### Shear strain between [100] and [010] required for a target mean nearest-neighbour distance in HfTi3Si8 (Amm2)

At which shear strain between [100] and [010] does the mean nearest-neighbour distance of HfTi3Si8 (Amm2) come to 2.44 Å, within 0.01 Å? Calculations with r2SCAN in VASP 6.6.1 answer this. Calculations can be run only at the following settings: 0, +2.25, +4.5 and +6.75 %.

At +2.25 %, the first calculation gives 2.48 Å. The result is too high. To see which way to move, a second run is made at 0 %, giving 2.50 Å. A linear estimate from the last two runs puts the target at about +6.8 %. We run the nearest available setting, +6.75 %, and get 2.44 Å. The value falls within the tolerance of the target, which completes the search in three runs.